Among 9 crystals that contain scandium, I looked for one with a volume per atom of 19.091 Å³ to within 0.600 Å³, running PBEsol in ABINIT 10.8.3 on one candidate after the other.

The following list gives the mean atomic mass of each candidate, known in advance.

<table>
<tr><th>candidate</th><th>mean atomic mass (u)</th></tr>
<tr><td>Sc2GeTe4 (Fmmm)</td><td>96.1</td></tr>
<tr><td>Sc6In2O (Fm-3m)</td><td>57.3</td></tr>
<tr><td>CsRbScTlCl6 (F-43m)</td><td>68.0</td></tr>
<tr><td>LuScO3 (P3m1)</td><td>53.6</td></tr>
<tr><td>YScIn2N4 (Pmmm)</td><td>52.4</td></tr>
<tr><td>Sc2Si2O7 (C2/m)</td><td>23.5</td></tr>
<tr><td>ScTi5 (P-62m)</td><td>47.4</td></tr>
<tr><td>ScB2 (P6/mmm)</td><td>22.2</td></tr>
<tr><td>ScHf5 (P-62m)</td><td>156.2</td></tr>
</table>

The choice follows a trend seen in earlier results for crystals that contain scandium: those with a higher mean atomic mass mostly have a larger volume per atom as well.

1. First up is Sc2GeTe4. Its volume per atom comes out at 27.646 Å³.
2. The result is above the target, so I moved to a crystal with a lower mean atomic mass, namely YScIn2N4 at 52.4 u. It gives 12.723 Å³.
3. Drawing a straight line through the last two results gives a mean atomic mass of roughly 71.0 u. The closest remaining match is CsRbScTlCl6 at 68.0 u, with a result of 32.465 Å³.
4. From the last two results, the linear estimate is a mean atomic mass of about 57.4 u. Among those left, Sc6In2O is nearest with 57.3 u. It gives 19.449 Å³.

That matches the target within the tolerance, so the search stops with this crystal.